Among 10 crystals with the fcc structure, one is sought whose product of resistivity and mean free path equals 5.508 ×10⁻¹⁶ Ω m² to within 0.100 ×10⁻¹⁶ Ω m². Candidates are calculated one by one with PBE in SIESTA 5.4.2. The table lists the Fermi velocity of each candidate, taken from earlier calculations.

| candidate | mean Fermi velocity (×10⁵ m/s) |
|---|---|
| Au | 13.651 |
| Ti | 3.349 |
| La | 4.113 |
| Pb | 13.609 |
| Cu | 11.269 |
| Na | 11.090 |
| Ag | 14.183 |
| Rh | 5.789 |
| Li | 7.991 |
| Zr | 4.826 |

Previous results for crystals with the fcc structure relate the two properties. Those with a higher Fermi velocity mostly have a larger product of resistivity and mean free path, and this directs the choice.

For the first candidate, Na, the calculated product of resistivity and mean free path is 14.150 ×10⁻¹⁶ Ω m².

Since the value is too high, the search moves to a lower Fermi velocity. La, with 4.113 ×10⁵ m/s, gives 8.036 ×10⁻¹⁶ Ω m².

The result exceeds the target. The next candidate should have a lower Fermi velocity, and Ti, at 3.349 ×10⁵ m/s, is chosen. It yields 5.545 ×10⁻¹⁶ Ω m².

The search is complete. This crystal is the one that was looked for.